## Adjusting the band gap of Na2Te (antifluorite) by varying the pressure

A search was made for the pressure at which the band gap of Na2Te (antifluorite) equals 2.55 eV to within 0.03 eV, using AM05 as implemented in SIESTA 5.4.2. Calculations are available only at 0, 2, 4 and 6 GPa, so the search is confined to these settings.

The first calculation, at 0 GPa, gives 2.14 eV. With the first run placed at one end of the range of settings and its result too low, the remaining candidates all lay on one side, and the following run, at 2 GPa, gave 2.38 eV. A linear estimate based on the two most recent runs places the target near 3.4 GPa, so the next calculation is made at 4 GPa, the closest available setting. It yields 2.57 eV. That result falls within the tolerance, which brought the search to an end.